At which biaxial strain in the (001) plane does the density of Fe4Ni3Pt (C2/m) come to 10.508 g/cm³, within 0.020 g/cm³? This is determined with EAM in LAMMPS. Runs exist for -1, 0, +1 and +2 % and for no other setting.

The calculation at 0 % comes first and gives 10.782 g/cm³. +2 % is chosen next because the value is too high and stretching a crystal usually lowers its density. It gives 10.499 g/cm³.

This lies within tolerance, so the search stops after two runs. Interpolation between the runs places exactly 10.508 g/cm³ at about +1.94 %.